The biaxial strain in the (001) plane at which SiGeN2O (Cm) attains a given density

At what biaxial strain in the (001) plane does the density of SiGeN2O (Cm) come to 3.47 g/cm³, within 0.01 g/cm³? This is settled by calculations with PBE in GPAW. Runs could be performed at -1.5, 0, +1.5 and +3 % and at no other settings.

The search starts at +1.5 %, which gives 3.55 g/cm³. The result is too high, and because stretching a crystal usually lowers its density, the search moves to +3 %, where the value is 3.46 g/cm³. The result meets the target of 3.47 g/cm³ within the tolerance, so the search stops here.